**A worked search: density across crystals of space group P1**

In this example we search 15 crystals of space group P1 for one with a density of 3.75 g/cm³, within 0.10 g/cm³. Each candidate's density is calculated in turn with PET-OMAD-S in UPET.

Before we start, here is the mean atomic mass of each candidate, which is known in advance.

```
candidate       mean atomic mass (u)
Te2Se7                          89.8
ZnHgSnSeS3                      80.0
Te5Se                          119.5
AlGa10SbP12                     50.7
ZnCd3HgTe5                     124.1
TaNbV2O10                       38.3
Al6Ga4In2As3P9                  48.9
Al3Ga2InAs3P3                   54.4
Ga7Sb3As3P                      79.2
Ga5InAs2P4                      61.4
GaAg2BSe3S                      70.7
AlAgSiTe3Se                     89.2
Sc3Al2InN6                      32.3
SiGeSe2S2                       53.8
Al3GaIn8P12                     60.0
```

Earlier results for crystals of space group P1 show that those with a higher mean atomic mass mostly have a higher density. We use this to guide our choice. The search starts with Al3GaIn8P12, for which we obtain 4.23 g/cm³. The result is above the target, so the next candidate should have a lower mean atomic mass. We choose Al6Ga4In2As3P9, with 48.9 u, and get 3.74 g/cm³. That is close enough to the target of 3.75 g/cm³, so the search ends with this crystal.